For Ta3Ru5W2 (P2/m), where does the volume per atom hit 15.159 Å³, to within 0.040 Å³, as we vary the pressure? We find out with PBE in GPAW. We're limited here, because the only settings available for a run are 0, 4, 8, 12 and 16 GPa.

Our opening run at 16 GPa yields 14.800 Å³. What we have so far is too low. Physics helps here: pressure lowers the volume per atom. Following that, the next setting is 8 GPa, and it gives 15.178 Å³. So we have hit the target of 15.159 Å³ within the tolerance, and it took two runs in total.